# AlRu (CsCl type): setting the shortest interatomic distance with the isotropic strain

Using r2SCAN in the unnamed code, we look for the isotropic strain that brings the shortest interatomic distance of AlRu (CsCl type) to 2.663 Å, with a tolerance of 0.004 Å. The available settings are limited to 0, +0.5, +1, +1.5, +2, +2.5 and +3 %.

The first calculation is done at +0.5 %. It comes out at 2.596 Å. Our current value is too low, and stretching the lattice lengthens the bonds. The search therefore moves to +1.5 %, which gives 2.622 Å. The last two runs, joined by a straight line, put the target at roughly +3.08 %. At +3 %, the closest setting to that, the result is 2.661 Å. The result falls within the tolerance, so the search is finished after three runs.